The entropy at 298 K of Ge (diamond) as a function of share of Ge replaced by Si

This section reports on a search for the share of Ge replaced by Si at which Ge (diamond) attains an entropy at 298 K of 19.28 J/(K·mol of atoms), with a tolerance of 0.60 J/(K·mol of atoms). All runs use PBEsol in VASP. The available settings are limited to 0, 12.5, 50, 87.5 and 100 %, and calculations at intermediate values are not possible.

The initial run was made at 50 % and produced 25.57 J/(K·mol of atoms). This value is too high, and a single run does not show in which direction to proceed. A second run was therefore made at 87.5 %, giving 21.05 J/(K·mol of atoms).

The direction of the last step was correct, but its size was not sufficient. Proceeding further to 100 % gave 19.57 J/(K·mol of atoms). The tolerance is met, and the search is accordingly closed.